Finding a target ionisation energy within sheets that contain bismuth

Among 8 sheets that contain bismuth, I search for an ionisation energy of 5.34 eV within 0.08 eV, using rev-vdW-DF2 in VASP for one candidate after another. Earlier calculations provide the mean nearest-neighbour distance for each candidate, as follows.

| candidate | form | mean nearest-neighbour distance (Å) |
|---|---|---|
| BiClO | single layer | 2.5722 |
| Bi2S3 | 2 layers | 2.7906 |
| BiBrO | single layer | 2.6235 |
| Ge2Bi2Se5 | 2 layers | 2.8460 |
| BiSb3Te6 | single layer | 3.0390 |
| BiIO | single layer | 2.6984 |
| BiBr3 | 2 layers | 2.8916 |
| BiSb3Te3Se3 | single layer | 2.9070 |

In earlier results for sheets that contain bismuth, the ionisation energy mostly falls as the mean nearest-neighbour distance rises, so a larger mean nearest-neighbour distance points to a lower ionisation energy. I picked candidates on that basis.

The first candidate is BiBrO, with an ionisation energy of 7.46 eV. That is too high, so I take a crystal with a larger mean nearest-neighbour distance next: BiSb3Te3Se3, with 2.9070 Å. It gives 5.38 eV. With this result, the search is complete. This is the crystal I was after.